### Screening crystals that contain titanium by density

The question is which of 9 crystals that contain titanium has a density of 5.6 g/cm³, within 0.3 g/cm³. The density is calculated with PET-MAD-S 1.6 in UPET, one candidate at a time.

The mean atomic masses of all candidates are known in advance. They are shown below.

| candidate | structure | mean atomic mass (u) |
|---|---|---|
| Hf2Ti3N5 | C2/m | 57.06 |
| TiGeC2 | P6_3mc | 36.13 |
| TiTa2VC4 | C2/m | 63.59 |
| ZrHf2TiN4 | Cm | 69.01 |
| Ti2N | R-3m | 36.58 |
| Hf5TiC6 | C2/m | 84.37 |
| TiNbAl6 | Cmmm | 37.83 |
| Ti2W5 | Fmmm | 144.99 |
| ZrTiSi2 | P2_1/m | 48.82 |

Earlier results for crystals that contain titanium show a trend. Those with a higher mean atomic mass mostly have a higher density. This trend guides the choice of candidates. For TiGeC2, the first candidate, the density is 4.8 g/cm³. This lies below the target. Next is ZrTiSi2, whose mean atomic mass is higher, at 48.82 u. Its result is 5.0 g/cm³. The linear estimate for the mean atomic mass is about 86.89 u. Of the remaining crystals, Hf5TiC6 is closest, at 84.37 u. The value is 11.5 g/cm³. By a straight line through the last two results, the target lies near a mean atomic mass of 52.10 u. The next candidate is Hf2Ti3N5, with 57.06 u. It gives 9.0 g/cm³. The search ends here without a match. Based on the results so far and the rule that guided the search, the wanted crystal should have a mean atomic mass between 48.82 u and 57.06 u. None of the untried candidates falls in that range. The closest result was that of ZrTiSi2, at 5.0 g/cm³.